For MgSiO3 (C2/m), the question is which thickness of a film with (100) faces yields an electron affinity of 3.66 eV, within 0.01 eV. The answer is sought through LDA calculations performed with SIESTA 5.4.2. The structures used here are those obtained from an earlier relaxation with PBEsol. Calculations are available only at the following settings: 5.2, 10.3, 15.5 and 20.7 Å.

The first run, at 5.2 Å, gives 3.85 eV. An extreme setting was used for the first run, and the resulting value exceeded the target. The remaining settings all lie on one side of it. Of these, 10.3 Å came next and gave 3.73 eV.

The change was in the right direction but insufficient. Continuing to 20.7 Å yields 3.66 eV. This lies within the tolerance, and the search ends here.